The task is to find which of 9 crystals of space group R3m has a mean nearest-neighbour distance of 2.5293 Å, within 0.0200 Å. The mean nearest-neighbour distance is calculated for one candidate at a time with PBE in Quantum ESPRESSO 7.5. The table below gives the known mean atomic mass for every candidate.

| candidate | mean atomic mass (u) |
|---|---|
| Sb2AsP | 87.4 |
| HfTi3TaN5 | 57.3 |
| Ga5Sb2As2P | 77.3 |
| HfTi3VN5 | 44.3 |
| Mg5Te3Se2 | 66.2 |
| V3IrO6 | 44.1 |
| SnC | 65.4 |
| HfTi3As3C | 69.9 |
| HfTi3NbN5 | 48.5 |

Earlier results for crystals of space group R3m show that those with a higher mean atomic mass mostly have a larger mean nearest-neighbour distance. The search uses this to choose the next candidate. The first run, for HfTi3NbN5, yields a mean nearest-neighbour distance of 2.1567 Å. The result lies below the target. Next is HfTi3As3C, whose mean atomic mass of 69.9 u is higher, and the calculation gives 2.4735 Å. A straight line through the last two results puts the target at a mean atomic mass of about 73.7 u. Of the remaining candidates, Ga5Sb2As2P comes nearest, at 77.3 u, and gives 2.4962 Å. Drawing a straight line through the last two results places the target near a mean atomic mass of 88.1 u. Next is Sb2AsP (87.4 u), which gives 2.6466 Å. The search ends without a match. Based on the results so far and the rule that guided the search, the wanted crystal should have a mean atomic mass between 77.3 u and 87.4 u, but none of the untried candidates falls in this range. The closest result came from Ga5Sb2As2P, with 2.4962 Å.